I look among 11 films with (001) faces for one with an ionisation energy of 7.02 eV within 0.10 eV, calculating each candidate in turn with LDA in VASP. Earlier calculations provide the mean nearest-neighbour distance for each candidate, as follows.

| candidate | crystal structure | film | mean nearest-neighbour distance (Å) |
|---|---|---|---|
| RuP4(001) | P-1 | 18.5 Å | 2.2055 |
| ScTaO4(001) | P2/c | 10.1 Å | 1.9194 |
| MgO(001) | rock salt | 4.2 Å | 2.0815 |
| AgTcO4(001) | I4_1/a | 8.3 Å | 1.8265 |
| SrPb2S3(001) | – | 9 Å, Pb at the surface | 2.8481 |
| ZnSnO3(001) | C2/m | 17.4 Å | 1.9325 |
| BaSnPbO4(001) | – | 13 Å, Pb at the surface | 2.2131 |
| TiO2(001) | P4_2/mnm | 7.3 Å | 1.8544 |
| Mg4ZnO5(001) | Immm | 14.8 Å | 2.0416 |
| BaSrSnO4(001) | – | 13 Å, Sr at the surface | 2.2122 |
| PbS(001) | rock salt | 11.7 Å | 2.7165 |

I chose candidates with this in mind: among films with (001) faces, earlier results show that the ionisation energy is mostly lower where the mean nearest-neighbour distance is larger. I start with BaSnPbO4(001), whose ionisation energy comes out at 5.40 eV. The result is too low. I move to a smaller mean nearest-neighbour distance and try AgTcO4(001) (1.8265 Å), which gives 7.10 eV. This crystal meets the target of 7.02 eV, which ends the search.